The band gap of AlBN2 (P3m1) is to be brought to 4.776 eV, within 0.060 eV, by choosing the biaxial strain in the (0001) plane. Each run is an HSE06 calculation in VASP. The crystal structures had previously been relaxed with PBEsol. The available settings are -4.5, -3, -1.5 and 0 %. Runs cannot be performed anywhere else.

Run 1 at 0 %: 5.474 eV. The first run, at the outermost setting, gave a value that is too high. With that, the search can only move in one direction. Next comes -1.5 %, with a result of 5.242 eV. A straight line through the last two runs reaches the target at about -4.5 %. The nearest available setting is -4.5 %, which gives 4.668 eV. The target lies between the results at -4.5 % and -1.5 %, so we try -3 %, in between. It gives 4.974 eV. So no available setting reaches 4.776 eV within the tolerance: -4.5 % and -3 % are neighbours whose results lie on either side of it. We settle on -4.5 %, the closer of the two, with 4.668 eV. By linear interpolation the target corresponds to about -4.0 %.